### Share of Cu replaced by Au required for a chosen density in Cu2AgSn (Heusler)

Target: a density of 9.79 g/cm³ for Cu2AgSn (Heusler), to within 0.20 g/cm³, by varying the share of Cu replaced by Au. Calculations were done with PET-OMat-S in UPET 0.3.1. Calculations can only be run at the following settings: 0, 12.5, 50, 75 and 100 %.

The run at 100 % comes out at 12.99 g/cm³.

Starting from an extreme setting gave a value above the target. That leaves only the settings on one side, and 50 % comes next, at 11.11 g/cm³.

A straight line through the last two runs reaches the target at about 15 %. The nearest available setting is 12.5 %, which gives 9.65 g/cm³.

Close enough to 9.79 g/cm³, so the search is complete.

The full sequence of runs is set out below in the order in which they were made.

| share replaced (%) | density (g/cm³) |
|---|---|
| 100 | 12.99 |
| 50 | 11.11 |
| 12.5 | 9.65 |